# Surface energy across films with (001) faces that contain antimony: a screening study

Which of the 10 films with (001) faces that contain antimony reaches a surface energy of 0.51 J/m², within 0.04 J/m²? To answer this, PET-OMAD-S calculations in UPET are run for one candidate at a time.

Listed below is the mean nearest-neighbour distance of every candidate, as obtained in earlier calculations.

```
candidate      crystal structure    film  mean nearest-neighbour distance (Å)
OsSbS(001)                P2_1/c  11.6 Å                                2.378
YSb(001)               rock salt   9.3 Å                                3.007
OsSbSe(001)               P2_1/c   8.9 Å                                2.455
FeSb2(001)                  Pnnm   7.8 Å                                2.462
In2AuSb2(001)               P2/c   5.7 Å                                2.729
K3SbS4(001)                I-43m  15.3 Å                                2.643
ScSb(001)              rock salt   5.9 Å                                2.890
PdSbS(001)                 P2_13  12.5 Å                                2.475
KSbS2(001)                  C2/c   5.8 Å                                2.592
Cu2Sb(001)                P4/nmm  12.3 Å                                2.557
```

In earlier results for films with (001) faces that contain antimony, the surface energy is mostly lower where the mean nearest-neighbour distance is larger. This is used to choose the next candidate. For OsSbS(001), the first candidate, the surface energy comes out as 1.26 J/m². The value lies above the target, so the search turns to a larger mean nearest-neighbour distance and takes K3SbS4(001), at 2.643 Å. This gives 0.23 J/m². According to a straight line through the last two points, a mean nearest-neighbour distance of about 2.571 Å should meet the target. The closest remaining choice, Cu2Sb(001) at 2.557 Å, gives 0.50 J/m². Here the search stops, since this crystal meets the target within the tolerance.